Calculations with r2SCAN, carried out in GPAW, were used to determine the biaxial strain in the (001) plane at which the volume per atom of Ge8Te5Se3 (Cm) equals 26.37 Å³ within 0.09 Å³. The search is restricted to the computed settings, namely -1.5, 0, +1.5 and +3 %.

The search begins at 0 %, where the result is 26.12 Å³. As stretching a crystal usually gives it more volume, and the value obtained so far was too low, the search continued with +1.5 %. The result was 26.59 Å³. No setting meets the tolerance. The target of 26.37 Å³ lies between the results for the neighbouring settings 0 % and +1.5 %, but neither is close enough. The closer of the two is +1.5 %, with 26.59 Å³. A straight line between the two results reaches the target at about +0.8 %.